Which of the crystals of space group R3m has the wanted density of states near the Fermi level

Candidates are 9 crystals of space group R3m. Want density of states near the Fermi level at 0.21 states/eV per atom, within 0.02 states/eV per atom. PBEsol in the unnamed plane-wave code, one at a time. Below is the volume per atom for every candidate, taken from earlier calculations.

| candidate | volume per atom (Å³) |
|---|---|
| BaPbO3 | 15.710 |
| Ga2In2AsN3 | 15.974 |
| TiN | 9.405 |
| Ga2In2Sb3As | 30.087 |
| NbSiC2 | 12.144 |
| VSiC2 | 10.807 |
| Si3C | 14.284 |
| MoSiC2 | 11.467 |
| WSiC2 | 11.513 |

We pick using a trend seen before in crystals of space group R3m. Those with a larger volume per atom mostly have a lower density of states near the Fermi level. The trend is not assumed beyond crystals of space group R3m.

Run 1 is Ga2In2Sb3As. Its density of states near the Fermi level comes out at 0.08 states/eV per atom.

Too low a result points to a smaller volume per atom, and Ga2In2AsN3, at 15.974 Å³, is calculated next, yielding 0.09 states/eV per atom.

This is below the target, so a crystal with a smaller volume per atom is next: MoSiC2, with 11.467 Å³. It gives 0.40 states/eV per atom.

Linear estimate: volume per atom near 14.229 Å³. Nearest remaining candidate is Si3C, at 14.284 Å³. Got 0.22 states/eV per atom.

So this crystal meets the target of 0.21 states/eV per atom. Search finished after four runs.